Calculations with PBE in CP2K, carried out for one candidate at a time, are used to find which of 11 crystals of space group R-3 has a bulk modulus of 56 GPa within 6 GPa. Earlier calculations give the mean nearest-neighbour distance of each candidate, as listed in the following table.

| candidate | mean nearest-neighbour distance (Å) |
|---|---|
| SnPb6Te7 | 3.26 |
| Lu2O3 | 2.19 |
| Ge | 2.52 |
| MgSnO3 | 2.07 |
| MgTiO3 | 1.92 |
| SnPb6Se7 | 3.08 |
| Li6MoO6 | 1.93 |
| LaScB2O6 | 1.57 |
| SiSn3O8 | 1.93 |
| Si | 2.37 |
| Al2O3 | 1.87 |

The choice of candidates rests on a trend seen in earlier results for crystals of space group R-3, where a larger mean nearest-neighbour distance mostly comes with a lower bulk modulus.

Al2O3 is taken first and gives 185 GPa. The value lies above the target. The search therefore moves to SnPb6Se7, with a larger mean nearest-neighbour distance of 3.08 Å, and obtains 47 GPa. A result below the target calls for a crystal with a smaller mean nearest-neighbour distance. The next candidate, Ge (2.52 Å), gives 56 GPa. This crystal is therefore the one sought, and the search ends.